Among 8 crystals that contain hafnium, we look for one whose effective hole mass is 0.28 mₑ, to within 0.05 mₑ. Each candidate is calculated separately with PW91, using VASP 6.6.1. The crystal structures used here had been relaxed beforehand with PBEsol.

From earlier calculations, the band gap of each candidate is already known. The values are listed below.

```
candidate   structure  band gap (eV)
Zr2HfSnO8         I-4            3.8
Zr3HfO8          R-3m            3.4
Y2ZrHfO7           Cm            4.5
SrHf2PbSe6       Amm2            0.5
Hf3SnPb2O9     P4/mmm            2.2
Y2HfTiO7           Cm            4.2
SrHf2PbO6        Amm2            3.5
SrHf2PbS6        Amm2            1.0
```

The choice is guided by what earlier results show for crystals that contain hafnium. Within this group, a larger band gap mostly comes with a larger effective hole mass.

We start the search with SrHf2PbS6 and obtain 0.41 mₑ.

We are above the target, and a crystal with a smaller band gap comes next: SrHf2PbSe6, at 0.5 eV. Its result is 0.26 mₑ.

The result lies within the tolerance, which makes this the crystal sought. No further candidates need to be checked.